For SiC (zinc blende), the strain along [001] under uniaxial stress is sought at which the transverse strain comes to -0.598 %, with a tolerance of 0.060 %. Each run uses LDA as implemented in VASP. The available runs are restricted to the settings -2.4, -1.2, +1.2 and +2.4 %.

The initial run is made at +1.2 % and gives -0.304 %.

The last value was too high. Because a crystal that is stretched in one direction usually shrinks across it, the search continued at +2.4 %, where the value is -0.588 %. With this result the target of -0.598 % is met within the tolerance, and the search ends.